**Bulk modulus across crystals that contain calcium: looking for a match to the target**

Using PBEsol in the unnamed plane-wave code, the bulk modulus was calculated for one candidate at a time, to find which of 13 crystals that contain calcium reaches 110.97 GPa, within 5.00 GPa.

Previous calculations already provide the formation energy for all candidates. They are collected in the table.

```
candidate           formation energy (eV/atom)
CaZnO2 (P3m1)                          -2.0892
CaSn3Se3S (Pm-3m)                      -0.8510
Ca3Zr2HfN6 (C2/m)                      -1.6755
BaCaSn2O6 (P4/mmm)                     -2.2309
Ba2CaTi3O9 (Cmmm)                      -3.2039
Ca4As2O (I4/mmm)                       -1.7595
SrCaRu2O6 (P4/mmm)                     -1.8046
CaAu2Sn2 (C2/m)                        -0.5186
CaCu2 (I4/mmm)                          0.0356
CaMg5N4 (C2)                           -0.7658
SrCaAu4O8 (I-4)                        -1.1691
Ca3GeAs (Pm-3m)                        -0.5113
Ca6GeSnO2 (P4/mmm)                     -1.6650
```

Within crystals that contain calcium, the formation energy and the bulk modulus have mostly moved in opposite directions in earlier results: a higher formation energy, a lower bulk modulus. That helps decide where to look. The search begins with CaAu2Sn2, which gives 71.69 GPa. That is too low, so a crystal with a lower formation energy comes next: SrCaAu4O8, with a formation energy of -1.1691 eV/atom. It gives 108.38 GPa. So this is the crystal we were after, and no further candidates need checking.